**Exercise: the pressure that gives AlGaCu2O4 (P2/m) a chosen minimum direct gap**

Find the pressure at which AlGaCu2O4 (P2/m) has a minimum direct gap of 1.329 eV, within 0.010 eV. The runs use PBE+D3 in CP2K. The available settings are limited to 0, 2.5, 5, 7.5 and 10 GPa.

Start at 10 GPa: the result is 1.430 eV. Result of the first run: too high, at the end of the range. Hence the search continues on the one remaining side, with 7.5 GPa, which gives 1.381 eV. A linear estimate gives about 4.8 GPa. The nearest setting that can be run is 5 GPa. It gives 1.329 eV. This is within the tolerance, and the search stops here, after three runs.